This section looks for the pressure that gives GaAlSb2 (P-4m2) a minimum direct gap of 0.784 eV, allowing a tolerance of 0.005 eV. The calculations were carried out with PBEsol+D3(BJ) in GPAW 26.7.0. In practice, runs were possible at the following settings and no others: 0, 2, 4 and 6 GPa.

Starting at 0 GPa gives a value of 0.667 eV.

The first run used the setting at one end of the available range, and the value it gave was too low. This meant that only the settings on one side of it were left to try, so the next run used 2 GPa, which gave 0.748 eV.

Moving in the same direction but further, to 6 GPa, gives 0.797 eV.

A straight line through the last two runs reaches the target at about 4.9 GPa. The nearest available setting is 4 GPa, which gives 0.785 eV.

This is close enough to 0.784 eV to meet the tolerance, and so the search ended.